The task is to find the share of Ti replaced by Zr at which the lattice parameter a of TiO (P-62m) reaches 5.31 Å, within 0.01 Å. Each run is a PBE calculation in VASP. Calculations can be performed at 0, 16.7, 50, 83.3 and 100 % only.

The first run, at 16.7 %, gives 5.08 Å. This is too low, and one run does not show which way to go. A second run at 83.3 % gives 5.27 Å.

Drawing a straight line through the last two results puts the target near 97 %. The next run uses 100 % and gives 5.31 Å. This value is close enough to the target, and the search stops here.